The task is to pick out, from 11 crystals that contain tin, a crystal whose minimum direct gap is 2.958 eV within 0.100 eV. Candidates are run one after another with mBEEF in VASP 6.6.1.

Table of mean nearest-neighbour distances for the candidates, taken from earlier calculations:

| candidate | structure | mean nearest-neighbour distance (Å) |
|---|---|---|
| SnSiO4 | I-4 | 1.672 |
| TiSnO4 | I-4m2 | 1.987 |
| Sn2PbTe3 | P-3m1 | 3.181 |
| HfSnS4 | I-4 | 2.386 |
| BaSnO3 | R-3 | 2.178 |
| Cd2SiSnP4 | I-4 | 2.367 |
| Be2GeSnAs4 | I-4 | 2.325 |
| Si7Sn | R3m | 2.369 |
| GaAgSnS4 | I-4 | 2.348 |
| LiGaSnS4 | I-4 | 2.324 |
| GaAuSnS4 | I-4 | 2.339 |

Within crystals that contain tin, earlier results suggest that a larger mean nearest-neighbour distance mostly means a smaller minimum direct gap. Candidates picked with that in mind.

Run 1: HfSnS4, with a minimum direct gap of 2.050 eV.

Result below target. Next candidate BaSnO3, whose mean nearest-neighbour distance of 2.178 Å is smaller. It gives 3.915 eV.

From a linear estimate the target should lie at a mean nearest-neighbour distance of about 2.285 Å. The nearest candidate still untried is LiGaSnS4, at 2.324 Å, which gives 2.820 eV.

No crystal found. From what has been calculated, and from the rule the search followed, a suitable crystal ought to have a mean nearest-neighbour distance somewhere between 2.178 Å and 2.324 Å. None of the candidates not yet tried sits in that interval. The nearest value obtained was that of LiGaSnS4, 2.820 eV.